For Al3Ni (R-3m), the biaxial strain in the (0001) plane was sought at which the strain normal to the plane equalled −1.98 % to within 0.20 %. The runs used CHGNet 0.3.0 in the chgnet package. The set of settings at which runs could be made was restricted to -1.5, -0.75, +0.75 and +1.5 %.

The search began at −0.75 %, which gave 0.84 %.

Because a crystal that is stretched in a plane usually gets thinner across it, a result that was too high indicated which side to search next. The workflow ran +1.5 % and obtained −1.88 %.

With the result within the tolerance around the target of −1.98 %, the search was complete after two runs.